**Dependence of the band gap of LaYO3 (P-3m1) on biaxial strain in the (0001) plane**

The question addressed here is at which biaxial strain in the (0001) plane the band gap of LaYO3 (P-3m1) comes to 5.2 eV within 0.1 eV. Calculations with HSE06@PBE in GPAW provide the answer. The geometries used here come from an earlier relaxation with LDA. Runs can be carried out at 0, +1.2, +2.4 and +3.6 %, and at no other setting.

Starting at 0 %, the calculation returns 5.8 eV. The value from the first run, made at the end of the available range, is too high. The search accordingly moves to the settings that remain on one side, beginning with +1.2 %, which gives 5.7 eV. The last step did not go far enough, so +2.4 % follows, with a result of 5.5 eV. A linear estimate from the last two results places the target near +4.2 %. The closest setting available, +3.6 %, yields 5.2 eV. This is within the tolerance, and the search ends after four runs.